The task is to find, among 10 crystals of three elements, a crystal whose maximum zone-centre phonon frequency without LO shift is 364 cm⁻¹ within 20 cm⁻¹. Calculations with SevenNet-l3i5 in SevenNet treat one candidate after another. The mean atomic mass of each candidate is already known and listed below.

| candidate | structure | mean atomic mass (u) |
|---|---|---|
| CaRuO3 | P6_3/mmc | 37.83 |
| ScZnAu6 | P4/mmm | 161.52 |
| Ti2PtRh | P4/mmm | 98.43 |
| TaMoC2 | Pmm2 | 75.23 |
| ZrSi7C8 | R3m | 23.99 |
| Ga2Cu4O7 | P6_3/mmc | 38.89 |
| MgZnCl4 | Cmmm | 38.58 |
| Ba3Zr2Te7 | I4/mmm | 123.97 |
| Ru4Si3Ge | P2_1 | 70.15 |
| VAlFe2 | Heusler | 47.40 |

Within crystals of three elements, earlier results link a higher mean atomic mass to a lower maximum zone-centre phonon frequency without LO shift in most cases. This points the search to the next candidate.

For ZrSi7C8, calculated first, the result is 870 cm⁻¹. Too high. The next candidate should have a higher mean atomic mass, so we take Ba3Zr2Te7 (123.97 u). Its result is 186 cm⁻¹. Based on a straight line through the last two values, the target lies at a mean atomic mass of approximately 97.95 u. The closest candidate not yet calculated is Ti2PtRh, at 98.43 u, and its result is 254 cm⁻¹. A straight line through the last two results puts the target at a mean atomic mass of about 57.12 u. Of the remaining candidates, VAlFe2 comes nearest, with 47.40 u, and it gives 357 cm⁻¹. Its value matches the target of 364 cm⁻¹ within the tolerance, so this is the crystal the search looked for.